Among 10 crystals that contain caesium, I searched for the one whose minimum direct gap is 5.1 eV, with a tolerance of 0.2 eV. I calculated the minimum direct gap for each candidate in turn using RPBE in GPAW 26.7.0. The atomic positions and cell shapes come from a relaxation that I had done before with PBE. I started from the known mean atomic mass of the candidates, listed below.

| candidate | structure | mean atomic mass (u) |
|---|---|---|
| Cs3ICl2 | P-6m2 | 99.4 |
| CsAsF6 | R-3 | 40.2 |
| CsCd4As3 | P4/mmm | 100.9 |
| CsHf2AlS5O | Amm2 | 69.3 |
| Cs2RbBiF6 | Fm-3m | 67.4 |
| CsInTeSe | Fmmm | 113.6 |
| CsKF2 | P4/mmm | 52.5 |
| Cs2Pb2Br3Cl3 | P-4m2 | 102.6 |
| Cs2Ge2Br3Cl3 | P-4m2 | 75.7 |
| Cs3KAg2As2 | Pm | 100.4 |

My choice was guided by a trend in earlier results for crystals that contain caesium: those with a higher mean atomic mass mostly have a smaller minimum direct gap.

The search started with Cs3KAg2As2, whose minimum direct gap turned out to be 1.0 eV.

This was too low, so I chose a crystal with a lower mean atomic mass next: CsKF2, whose mean atomic mass is 52.5 u. It gave 5.4 eV.

Since the result was above the target, I moved to a higher mean atomic mass and tried Cs2RbBiF6 (67.4 u), which gave 5.0 eV.

The calculation for Cs2RbBiF6 gave 5.0 eV, which is close enough to 5.1 eV. In total I needed three runs.